### Worked solution: matching the change in volume per atom of TiCu (P4/nmm) by choice of pressure

The task is to find the pressure that brings the change in volume per atom of TiCu (P4/nmm) to -10.218 % within 0.400 %. I use PBEsol in GPAW for each run. The settings available to me are 5, 10, 15 and 20 GPa, and nothing in between.

A first run at 5 GPa yields -3.128 %. Starting from the extreme setting gave a value that is too high, so I move inward to 15 GPa. The result is -8.162 %.

The straight line through the last two runs crosses the target at about 19.1 GPa. I therefore calculate at 20 GPa, the nearest setting, which yields -10.250 %. This is within the tolerance, so the search ends here after three runs.